The band gap of 9 crystals of space group P-4m2 is calculated one by one with WC in GPAW 26.7.0 until one comes within 0.070 eV of 1.880 eV. Structural relaxation had been done earlier, with PBEsol.

For every candidate, the mean atomic mass is known in advance. The values are as follows.

| candidate | mean atomic mass (u) |
|---|---|
| Al2GaIn3Sb6 | 100 |
| HfSnSe4 | 102 |
| HfTiO4 | 48 |
| Li4Ti2SiPbO10 | 29 |
| HfSnS4 | 71 |
| Hf3NbO8 | 63 |
| HfSnO4 | 60 |
| In3AgP2Te2 | 96 |
| BeHgS2 | 68 |

Since earlier results for crystals of space group P-4m2 show that those with a higher mean atomic mass mostly have a smaller band gap, the mean atomic mass of each candidate offered a guide to where its band gap would lie.

The search starts with Al2GaIn3Sb6, which gives a band gap of 0.175 eV.

With the value too low, a candidate with a lower mean atomic mass follows. HfSnO4, whose mean atomic mass is 60 u, gives 1.872 eV.

This crystal is the one that was looked for, and the search ends after two runs.